The search here runs through 9 films with (0001) faces, looking for a work function of 5.1 eV within 0.1 eV. Each candidate is calculated in turn with LDA, using VASP. For every candidate, the mean nearest-neighbour distance is known from previous calculations:

```
candidate        crystal structure                     film  mean nearest-neighbour distance (Å)
TaSi(0001)                P6_3/mmc                   19.7 Å                               2.4353
Ti3AgS3(0001)             P6_3/mmc                   11.2 Å                               2.3818
Pb(0001)                       hcp                   17.5 Å                               3.3942
WSi2(0001)                  P6_222                   11.0 Å                               2.4826
Mn3Ga(0001)               P6_3/mmc                    6.1 Å                               2.3565
In2Ni2Ge(0001)                   –  10 Å, Ge at the surface                               2.5035
Mg3In3Sn2(0001)                  –  10 Å, In at the surface                               3.0485
La3Sc(0001)               P6_3/mmc                   11.3 Å                               3.3346
Ge(0001)                       hcp                   10.0 Å                               2.8422
```

Guided by earlier results for films with (0001) faces, the search relies on the finding that those with a larger mean nearest-neighbour distance mostly show a smaller work function. A calculation for Pb(0001) opens the search and yields 4.1 eV. Since the value is below the target, WSi2(0001) follows, its mean nearest-neighbour distance of 2.4826 Å being smaller. It returns 4.6 eV. Below the target, then. Next in line is Mn3Ga(0001), chosen for its smaller mean nearest-neighbour distance of 2.3565 Å, and it gives 5.1 eV. That matches the target of 5.1 eV, so this crystal is the one sought.